BaCrSb2 (I4/mmm): choosing the pressure to obtain a given maximum atomic spin moment

To find the pressure that brings the maximum atomic spin moment of BaCrSb2 (I4/mmm) to 2.89 μB within 0.01 μB, a series of PBEsol calculations was run in VASP. Calculations are, however, available only at 0, 1.5, 3, 4.5 and 6 GPa, so the answer must be drawn from these settings alone.

Starting at 6 GPa, one obtains 2.83 μB.

At the extreme setting tried first, the value came out too low. This leaves only the settings on one side of it, and of these 4.5 GPa is the next to be tried, yielding 2.89 μB. This agrees with the target of 2.89 μB to within the tolerance, and the search ends after two runs.